**Search over biaxial strain in the (10-10) plane for a target mean nearest-neighbour distance in InAlN2 (P3m1)**

This search fixes the biaxial strain in the (10-10) plane for which InAlN2 (P3m1) reaches a mean nearest-neighbour distance of 1.9625 Å, give or take 0.0020 Å. Calculations: PBE, CP2K. The setup allows runs at -3.6, -2.4, -1.2 and 0 % and at no other settings.

At 0 % the calculation returns 1.9699 Å. The current value is too high. Because stretching a crystal usually moves its atoms apart, the search continues with -2.4 % and gets 1.9457 Å.

We fit a straight line to the last two runs, which hits the target near -0.7 %. The run at -1.2 %, closest to that, gives 1.9575 Å. Between the neighbouring settings -1.2 % and 0 %, the result passes 1.9625 Å, but neither run lands within the tolerance. The closest setting is -1.2 % with 1.9575 Å. A linear estimate places the target at roughly -0.7 %.